The objective is a strain normal to the plane of -1.005 % for InCuAu (Cmcm), to within 0.200 %, by adjusting the biaxial strain in the (001) plane. Each run is a PBE calculation in GPAW 26.7.0. Calculations are available only at the following settings: -2, -1, +1 and +2 %.

At -1 %, the initial run gives 1.063 %. The value so far is too high. Since a crystal that is stretched in a plane usually gets thinner across it, the next run uses +2 %, which gives -2.132 %.

A linear estimate from the last two runs places the target near +0.9 %. The run is therefore made at +1 %, the closest available setting, and gives -1.079 %. This satisfies the tolerance, and the search is concluded.